I sought the strain along [001] under uniaxial stress at which the volume per atom of VWN2 (Amm2) reaches 9.45 Å³ within 0.01 Å³, using PET-MAD-S 1.6 calculations in UPET 0.3.1. Calculations can be carried out only at the following settings: -1.5, 0, +1.5 and +3 %.

I started the search at +3 %, which gave 9.53 Å³. Given that stretching a crystal usually gives it more volume, and that the value so far was too high, the appropriate next setting was 0 %. At this setting I found 9.38 Å³. The last two runs, joined by a straight line, point to about +1.4 %. At +1.5 %, the closest available setting, I obtained 9.45 Å³. The result agrees with the target within the tolerance, and the search was complete after three runs.